### Choosing the pressure at which ZnPbSe2 (R3m) attains a required volume per atom

For ZnPbSe2 (R3m), which pressure gives a volume per atom of 28.003 Å³, within 0.100 Å³? We answer this with calculations in GPAW 26.7.0, using PBEsol. Only the settings 0, 1.5, 3 and 4.5 GPa are available for calculation.

At 0 GPa, the starting point, the result is 29.084 Å³. The value so far is too high. Since pressure lowers the volume per atom, the next setting to try is 3 GPa, which gives 27.143 Å³. A straight line through the last two runs reaches the target at about 1.7 GPa. The nearest available setting is 1.5 GPa, which gives 28.015 Å³. Since this is close enough to 28.003 Å³, the search ends at this point.